The aim is to identify the biaxial strain in the (110) plane for which HfO2 (P4_2/nmc) exhibits a volume per atom of 11.37 Å³ within 0.03 Å³. The calculations employ revPBE as implemented in Quantum ESPRESSO 7.5. In the present work, only the settings -3, -2, -1 and 0 % were accessible to calculation.

At 0 %, the first result is 11.55 Å³.

The value obtained so far is too high. Since stretching a crystal usually gives it more volume, the next run used −2 %, which gave 11.18 Å³.

A linear estimate from the last two runs gives about −1.0 %. The nearest setting that can be used is −1 %, yielding 11.37 Å³.

With this result inside the tolerance, the search is complete after three runs in total.